## CaMgFeH6 (F-43m): finding the biaxial strain in the (110) plane that gives a chosen strain normal to the plane

The aim here is to find the biaxial strain in the (110) plane that gives CaMgFeH6 (F-43m) a strain normal to the plane of 0.9 %, within 0.1 %. I ran the calculations with LDA in VASP. Runs can be done at -1.5, -0.75, +0.75 and +1.5 % and at no other setting.

The search began at +1.5 %, with a result of -0.8 %. The current value is too low. A crystal that is stretched in a plane usually gets thinner across it, so I chose +0.75 % as the next setting. It gave -0.4 %. A linear estimate from the last two runs points to about -1.69 %. I used -1.5 %, the closest available setting, and it gave 0.9 %. Since this lies within the tolerance, no further runs were needed. The search took three runs in total.